Calculations with PET-OMat-S+D3(BJ) in UPET 0.3.1, carried out for one candidate at a time, are used to find which of 12 crystals that contain oxygen has a volume per atom of 14.2 Å³ within 0.3 Å³. The following table gives the known mean atomic mass of every candidate.

| candidate | structure | mean atomic mass (u) |
|---|---|---|
| Hf3GeO8 | Immm | 61.34 |
| ZnSn5O6 | Pmm2 | 62.91 |
| SiGe3O8 | P2/m | 31.16 |
| ZnO2 | Pa-3 | 32.46 |
| Zr3HfO8 | P-4m2 | 48.35 |
| LaLuO3 | P2_1/m | 72.38 |
| LuYAl2O6 | P-3m1 | 41.38 |
| BaSrO2 | R-3m | 64.24 |
| LaScAl2O6 | Imm2 | 33.38 |
| TaNb2VO10 | Pm | 41.26 |
| NaBH4O4 | P2_1/c | 10.18 |
| HfTiO4 | Pmma | 48.39 |

For crystals that contain oxygen, previous results show a larger volume per atom in most cases where the mean atomic mass is higher. This relation directs the search.

The first candidate is HfTiO4, with a volume per atom of 12.7 Å³. The value lies below the target. The search therefore moves to Hf3GeO8, with a higher mean atomic mass of 61.34 u, and obtains 11.8 Å³. For Hf3GeO8, the value departs from the target rather than approaching it. The mean atomic mass thus accounts for only part of the variation, and further candidates are needed. A result below the target calls for a crystal with a higher mean atomic mass. The next candidate, LaLuO3 (72.38 u), gives 14.2 Å³. This crystal thus meets the target of 14.2 Å³ within the tolerance and ends the search after three runs.